To find the biaxial strain in the (0001) plane for which the in-plane stress of Zr2Hf2TiN5 (R-3m) equals −2.315 GPa within 0.400 GPa, we run a series of SevenNet-l3i5 calculations in SevenNet 0.13.0. The choice is restricted to the settings -1, -0.5, +0.5 and +1 %, since runs are possible at these values only.

Our first run is at +0.5 % and gives 2.058 GPa. So far the value is too high. Since more stretching needs more tensile stress, the next run moves to the side that this points to, with −1 %, and gives −4.217 GPa. A linear estimate from the last two results puts the target near −0.55 %. We therefore run at −0.5 %, the closest available setting, and obtain −2.089 GPa. This is close enough to the target of −2.315 GPa, within the tolerance, and the search ends after three runs.